Finding the biaxial strain in the (100) plane at which TiTaO4 (Cmmm) reaches a target volume per atom

The question addressed here is which biaxial strain in the (100) plane brings the volume per atom of TiTaO4 (Cmmm) to 11.31 Å³, to within 0.03 Å³, and it is answered by a series of MACE-MPA-0 calculations with MACE. The setup permits computations at -1.5, -0.75, 0, +0.75 and +1.5 %, and no further settings are included in the series.

The first run, at 0 %, gives 11.43 Å³. As the current result is too high and stretching a crystal usually gives it more volume, the search continues on the side this indicates, with -0.75 %. That run gives 11.29 Å³. That is close enough to the target, so the search stops at this point, having taken two runs. From interpolation between the runs, a value of exactly 11.31 Å³ corresponds to a setting of about -0.643 %.